At what strain along [11-20] under uniaxial stress does the minimum direct gap of MoSe2 (R3m) come to 1.603 eV, within 0.004 eV? To find out, calculations were run with LDA in SIESTA. Calculations are available only at the settings -3, -2, -1 and 0 %.

The first run, at 0 %, gives 1.580 eV. The result of the first run, made at an end of the range, is too low. Only settings on one side are left, and −1 % comes next, giving 1.605 eV. Since this value is within the tolerance of the target value, no further runs are needed.